Which of these 16 aluminium-doped crystals that contain nitrogen comes to a change in volume per atom of 2.5 % within 0.2 %? Candidates are taken one at a time, with SevenNet-l3i5 calculations in SevenNet 0.13.0. Earlier calculations give the following values of distance to the site's neighbours for the candidates.

\begin{tabular}{lrrr}
\hline
candidate & crystal structure & defect & mean distance to neighbours (Å) \\
\hline
CdCN2 & R-3m & Al-doped, cell of 32 atoms & 2.0500 \\
YGa2N3 & P3m1 & Al-doped, cell of 24 atoms & 1.9656 \\
Sc2InN3 & P-3m1 & Al-doped, cell of 36 atoms & 2.1476 \\
SiGe5N8 & Pm & Al-doped, cell of 28 atoms & 1.8717 \\
Si3Sn3N8 & Pm & Al-doped, cell of 28 atoms & 1.8804 \\
ScTiN2 & P4/mmm & Al-doped, cell of 32 atoms & 2.0824 \\
ZnSiN2 & P3m1 & Al-doped, +1.2\% biaxial strain in the (0001) plane, cell of 36 atoms & 1.8173 \\
Si3Ge2SnN8 & Pm & Al-doped, cell of 28 atoms & 1.8646 \\
Y2CN2O2 & P6\_3/mmc & Al-doped, cell of 42 atoms & 1.7271 \\
ZrSi2Ge2SnN8 & Pm & Al-doped, cell of 42 atoms & 1.8953 \\
Ga2B3N5 & Cm & Al-doped, cell of 30 atoms & 1.8566 \\
SiGe2Sn3N8 & Imm2 & Al-doped, cell of 28 atoms & 2.0817 \\
Si3Ge3N8 & P-6 & Al-doped, cell of 28 atoms & 1.8574 \\
CrMo3N4 & P-3m1 & Al-doped, cell of 32 atoms & 2.0762 \\
SiGe4SnN8 & I-4 & Al-doped, cell of 28 atoms & 1.8881 \\
GaN & Cmc2\_1 & Al-doped, +1.2\% biaxial strain in the (11-20) plane, cell of 32 atoms & 1.9085 \\
\hline
\end{tabular}

For aluminium-doped crystals that contain nitrogen, earlier data show a smaller change in volume per atom mostly accompanying a larger distance to the site's neighbours. That trend informs which candidate comes next.

The calculation for Al-doped CdCN2, the first candidate, gives -4.1 %. That is too low, so a crystal with a smaller distance to the site's neighbours is next: Al-doped Y2CN2O2, whose distance to the site's neighbours is 1.7271 Å. It gives 2.8 %. Since that is too high, Al-doped ZnSiN2 is run next for its larger distance to the site's neighbours (1.8173 Å). It gives 0.1 %. Search closed without a match. On the results so far and the rule guiding the search, the crystal sought should have a distance to the site's neighbours between 1.7271 Å and 1.8173 Å, but none of the untried candidates falls in that range. The nearest result was that of Al-doped Y2CN2O2, at 2.8 %.